The aim is to identify, among 13 crystals of two elements, a crystal with a density within 0.4 g/cm³ of 4.0 g/cm³. The density is obtained with PBEsol in ABINIT 10.8.3 for a single candidate at a time. Each candidate is listed below with its mean atomic mass, a quantity already known:

```
candidate	structure	mean atomic mass (u)
CoIr	WC type	125.58
ZrS3	P2_1/m	46.85
CuO	C2/c	39.77
CaCl2	rutile	36.99
CuO	WC type	39.77
HgTe	I-4m2	164.09
NbPd2	Immm	101.92
In2Au	antifluorite	142.20
CaCl2	Pnnm	36.99
VSe2	CdI2 type	69.63
MgO2	R-3m	18.77
SiS2	Ibam	30.74
AlP	wurtzite	28.98
```

The choice follows a trend seen in earlier results for crystals of two elements, in which a higher mean atomic mass mostly goes with a higher density. For MgO2, the first candidate, the calculation yields 3.1 g/cm³. This is too low, so a crystal with a higher mean atomic mass is taken next: AlP, whose mean atomic mass is 28.98 u. It gives 2.3 g/cm³. The calculation for AlP does not follow the rule of thumb, as the result moves away from the target. Other factors besides the mean atomic mass are evidently involved, and further candidates are considered. Being too low, this result points to a crystal with a higher mean atomic mass. The choice falls on ZrS3 (46.85 u), which yields 3.8 g/cm³. This value agrees with the target of 4.0 g/cm³ within the tolerance, so this crystal is the one sought.